### Selecting among crystals of space group I4/mmm that contain arsenic a crystal with a chosen volume per atom

Here we search 9 crystals of space group I4/mmm that contain arsenic for one with a volume per atom of 20.082 Å³, accepting a deviation of 0.500 Å³. The calculations, made one candidate at a time, use SevenNet-l3i5 in SevenNet 0.13.0.

Before we begin, we collect the known values of mean atomic mass for all candidates in a table.

| candidate | mean atomic mass (u) |
|---|---|
| BaYAs | 100.39 |
| BaMo2As2 | 95.81 |
| SrNi2As2 | 70.97 |
| SrPd2As2 | 90.06 |
| Ba4As2O | 102.17 |
| EuNi2As2 | 83.84 |
| LaPd2As2 | 100.32 |
| CaPd2As2 | 80.55 |
| LaCo2As2 | 81.32 |

For crystals of space group I4/mmm that contain arsenic, earlier results suggest a simple rule: where the mean atomic mass is higher, the volume per atom is mostly larger as well. We let this rule guide the search.

The first candidate is CaPd2As2, with a calculated volume per atom of 19.495 Å³. We are below the target, so we look for a higher mean atomic mass. The choice falls on LaCo2As2, with 81.32 u, which gives 17.414 Å³. Against our expectation, LaCo2As2 takes us further from the target. Evidently the mean atomic mass does not determine the result on its own. Since the value is too low, the next candidate should have a higher mean atomic mass. We take EuNi2As2 (83.84 u) and find 17.130 Å³. Contrary to the rule of thumb, EuNi2As2 moves the result away from the target. We should keep in mind that other factors besides the mean atomic mass play a part. We are below the target, so we look for a higher mean atomic mass. The choice falls on SrPd2As2, with 90.06 u, which gives 20.479 Å³. This is the crystal we were looking for, and the search ends here after four runs.